For LaYAl2O6 (I-42m), we searched for the strain along [110] under uniaxial stress yielding a minimum direct gap of 3.571 eV within 0.005 eV, with each run calculated at the PBEsol level in Quantum ESPRESSO 7.5. Runs can be carried out only at -1.2, 0, +1.2 and +2.4 %, with no intermediate settings.

The first run, at +2.4 %, gives 3.675 eV. With the first run placed at one end of the range of settings and its result too high, all remaining candidates lie on a single side. Among them, +1.2 % comes next, and it gives 3.654 eV. This moves toward the target without reaching it, and the next run, further on at -1.2 %, yields 3.570 eV. With this result inside the tolerance, the search stops, having taken three runs in total. By interpolating between the calculated points, we estimate that exactly 3.571 eV is reached near -1.17 %.